The question is which of 12 crystals of three elements has a bulk modulus of 202.09 GPa, within 6.00 GPa. The bulk modulus is calculated with PBE in GPAW 26.7.0, one candidate at a time.

Earlier calculations provide the volume per atom of all candidates, as summarized below.

| candidate | volume per atom (Å³) |
|---|---|
| SiGe3Sn2 (Cm) | 27.056 |
| HfSiC2 (P-4m2) | 13.329 |
| ZrSi5N8 (R-3m) | 9.451 |
| Sr2ClF3 (R3m) | 20.718 |
| Al4AsP3 (Pm-3m) | 16.939 |
| ScBN2 (P4/mmm) | 9.350 |
| Cs2SnF6 (P-3m1) | 20.703 |
| MoSiGe (Cmcm) | 14.468 |
| CaMoO3 (cubic perovskite) | 12.338 |
| Si2Ge5C (P-42m) | 19.784 |
| B3P2N (Imm2) | 9.704 |
| CdPb3Se4 (Pm-3m) | 28.430 |

Within crystals of three elements, those with a larger volume per atom have mostly shown a lower bulk modulus in earlier results, and the selection follows this rule.

Calculation starts with HfSiC2, whose bulk modulus comes out at 167.20 GPa. The value is too low, which points to a smaller volume per atom. The next candidate, B3P2N at 9.704 Å³, gives 198.28 GPa. This crystal is the one sought, which ends the search after two runs.